Looking through films with (010) faces for a crystal of the right ionisation energy

Out of 13 films with (010) faces, which one has an ionisation energy of 4.726 eV, to within 0.100 eV? I calculated the candidates one by one with PBE+D3(BJ) in VASP 6.6.1. Before these calculations, the structures had been relaxed with a different method, PBEsol.

The table below lists the band gap of each candidate, as known from earlier calculations.

| candidate | crystal structure | film | band gap (eV) |
|---|---|---|---|
| AlGaInAs3(010) | Imm2 | 8.2 Å | 1.00 |
| Ba2CuO3(010) | Immm | 8.2 Å | 0.65 |
| AlGa2SbAs2(010) | Imm2 | 8.3 Å | 0.75 |
| InTe(010) | C2/m | 6.7 Å | 0.17 |
| Al2SiGeO7(010) | Cm | 11.8 Å | 2.94 |
| LiC(010) | Immm | 12.1 Å | 2.71 |
| Li2AlGaO4(010) | C2/m | 4.3 Å | 2.04 |
| AlIn2Sb2P(010) | Cm | 6.6 Å | 0.32 |
| CdBiBrO2(010) | P2_1/m | 4.2 Å | 3.06 |
| BaCl2(010) | Pnma | 9.3 Å | 5.08 |
| Al2GaP3(010) | Imm2 | 17.4 Å | 1.15 |
| BaGa2As2(010) | P2_1/c | 19.7 Å | 0.90 |
| SiGeAs2O(010) | Cc | 12.7 Å | 0.87 |

In films with (010) faces, the band gap and ionisation energy have tended to move together in earlier results: a larger band gap mostly means a higher ionisation energy. That guides the search.

The first candidate is SiGeAs2O(010), with an ionisation energy of 5.164 eV.

Since the result is too high, I moved to a crystal with a smaller band gap, namely AlIn2Sb2P(010) (0.32 eV), which gives 4.949 eV.

Too high, so the next choice is InTe(010), whose band gap is smaller at 0.17 eV. The result is 4.751 eV.

That does it: InTe(010) gives 4.751 eV, close enough to 4.726 eV. The search took three runs.